The question is which strain along [001] under uniaxial stress gives ZrCoBi (half-Heusler) a volume per atom of 19.82 Å³, with a tolerance of 0.01 Å³. Runs with MACE-MPA-0 in MACE settle it. The setting must come from the list -1.5, -1, -0.5 and 0 %, as these are the only values at which a run is possible.

The search opens with a run at 0 %. It yields 19.96 Å³. The value so far is too high. Since stretching a crystal usually gives it more volume, the next run moves to −0.5 %, which gives 19.92 Å³. A straight line through the two latest runs meets the target near −1.75 %. The closest setting on offer is −1.5 %. It returns 19.82 Å³. The value falls within the tolerance, which concludes the search.